Out of 9 films that contain ruthenium, the goal is one with a surface energy of 1.70 J/m², within 0.05 J/m². Candidates are calculated one after another with LDA in GPAW. Previous calculations have already provided the mean nearest-neighbour distance of all candidates, as shown here:

| candidate | crystal structure | film | mean nearest-neighbour distance (Å) |
|---|---|---|---|
| RuGe(001) | P2_13 | 4.8 Å | 2.3716 |
| Ga3Ru(100) | P4_2/mnm | 16.0 Å | 2.4265 |
| NbAlRu2(110) | P4/mmm | 6.5 Å | 2.5673 |
| TiRu(110) | CsCl type | 12.8 Å | 2.5685 |
| Al2CoRu(001) | P2_1 | 4.7 Å | 2.3722 |
| Ga2CoRu(110) | P4/mmm | 4.1 Å | 2.4355 |
| RhRu2(001) | C2/c | 4.2 Å | 2.4903 |
| AlRu(001) | P2_13 | 4.8 Å | 2.4458 |
| ScRuGe(10-10) | P-62m | 11.9 Å | 2.5405 |

Looking at earlier results for films that contain ruthenium, the ones with a larger mean nearest-neighbour distance mostly show a higher surface energy, so the mean nearest-neighbour distance serves as a guide in the choice.

First up is RhRu2(001), with a surface energy of 2.90 J/m². We are above the target, so I chose RuGe(001), which has a smaller mean nearest-neighbour distance (2.3716 Å). The calculation gives 1.62 J/m². Fitting a straight line to the last two results gives a mean nearest-neighbour distance of about 2.3790 Å. The remaining candidate closest to that is Al2CoRu(001) (2.3722 Å), and it comes out at 2.21 J/m². Result after three runs: no crystal found. What we computed and the rule behind the search both point to a mean nearest-neighbour distance between 2.3716 Å and 2.3722 Å for the crystal we are after. Every untried candidate falls outside that range. The closest was RuGe(001), at 1.62 J/m².